The aim is to find, among 13 crystals that contain carbon, one with a density of 15.612 g/cm³ (tolerance 0.400 g/cm³). Each candidate is calculated in turn with LDA in VASP.

Candidates with their known mean atomic mass:

| candidate | structure | mean atomic mass (u) |
|---|---|---|
| Si5Ge4Sn3C4 | P3m1 | 52 |
| Ti2WMoC2 | P3m1 | 67 |
| Ta2W3C2N3 | Pm | 98 |
| Ti2Fe4SnC | P4/mmm | 56 |
| Ta4NbMoC6 | Cm | 82 |
| Hf3Si5C8 | P-4 | 48 |
| Si4PbC5 | R3m | 38 |
| Na2PdC2 | P-3m1 | 35 |
| GeSn3C2 | P3m1 | 75 |
| Ga2CO | P3m1 | 42 |
| Si3GeC4 | Pmm2 | 26 |
| OsBC | P-6m2 | 71 |
| NbMo3C2N2 | Pm | 54 |

The choice is guided by earlier results for crystals that contain carbon, where a higher mean atomic mass mostly came with a higher density.

Ti2Fe4SnC first: 8.373 g/cm³.

The result is too low. Ta2W3C2N3, whose mean atomic mass is 98 u and so higher, gives 15.830 g/cm³.

This crystal meets the target within the tolerance. Total: two runs.